Our aim is a heat capacity at 300 K of 24.91 J/(K·mol of atoms) for PbSe (rock salt), within 0.04 J/(K·mol of atoms), by choosing the pressure. We find the right setting through PET-OMAD-S calculations done with UPET. Keep in mind that runs are possible at 0, 2, 4, 6 and 8 GPa and at no other settings.

A first run at 0 GPa gives a value of 25.66 J/(K·mol of atoms). Too high at the first, end-of-range setting. That leaves settings on one side only. The next, 4 GPa, gives 25.16 J/(K·mol of atoms). Fitting a straight line to the last two points, we expect the target at roughly 6.0 GPa. The closest available choice, 6 GPa, yields 24.91 J/(K·mol of atoms). With this, the target of 24.91 J/(K·mol of atoms) is met within the tolerance, and we stop.

Let us collect the runs from this section in one table, keeping the order in which they were done.

| pressure (GPa) | isobaric heat capacity at 300 K (J/(K·mol of atoms)) |
|---|---|
| 0 | 25.66 |
| 4 | 25.16 |
| 6 | 24.91 |